### The volume per atom of CdSe (zinc blende) as a function of biaxial strain in the (001) plane

For CdSe (zinc blende), we seek the biaxial strain in the (001) plane giving a volume per atom of 27.503 Å³, with a tolerance of 0.020 Å³, from bond-order calculations carried out in LAMMPS 22 Jul 2025. Calculations are available only at -1, -0.5, 0, +0.5 and +1 %.

The first run, at 0 %, gives 27.596 Å³.

It is known that stretching a crystal usually gives it more volume. As the result was too high, the search moved to -0.5 % and obtained 27.502 Å³.

This value falls within the tolerance, and no further runs are needed.